For Sr2ZrTiO6 (I4/m), we searched for the pressure yielding a minimum direct gap of 4.03 eV within 0.01 eV, with each run calculated at the r2SCANh level in the unnamed plane-wave code. The crystal structures used in these calculations had previously been relaxed at the PBE level. Runs can be carried out only at 0, 2, 4, 6 and 8 GPa, with no intermediate settings.

We began at 0 GPa, which yields 3.88 eV. With the first run placed at one end of the range of settings and its result too low, all remaining candidates lie on a single side. Among them, 2 GPa comes next, and it gives 3.93 eV. According to a linear estimate from the last two runs, the target is reached at about 6.0 GPa. At 6 GPa, the closest available setting, we find 4.03 eV. With this result inside the tolerance, the search stops, having taken three runs in total.